For TaNi2 (I4/mmm), the pressure is sought at which its basal-plane product of resistivity and mean free path comes to 12.10 ×10⁻¹⁶ Ω m², within 0.02 ×10⁻¹⁶ Ω m², by means of PBE calculations performed with VASP. Calculations are available only at 0, 3, 6 and 9 GPa, so the answer can be given only in terms of these settings.

The search begins at 0 GPa, where the calculation yields 12.53 ×10⁻¹⁶ Ω m².

With the first run at one end of the range producing a value that was too high, only settings lying on one side were left to examine. Of these, 3 GPa came next, and the result was 12.41 ×10⁻¹⁶ Ω m².

From a straight line through the last two results, the target should be reached at about 10.8 GPa, and the run at the nearest available setting, 9 GPa, yields 12.11 ×10⁻¹⁶ Ω m².

Since this agrees with the target of 12.10 ×10⁻¹⁶ Ω m² within the tolerance, no further runs are needed.

For reference, the table that follows lists every run discussed so far, arranged in the sequence in which it was performed.

| pressure (GPa) | basal-plane product of resistivity and mean free path (×10⁻¹⁶ Ω m²) |
|---|---|
| 0 | 12.53 |
| 3 | 12.41 |
| 9 | 12.11 |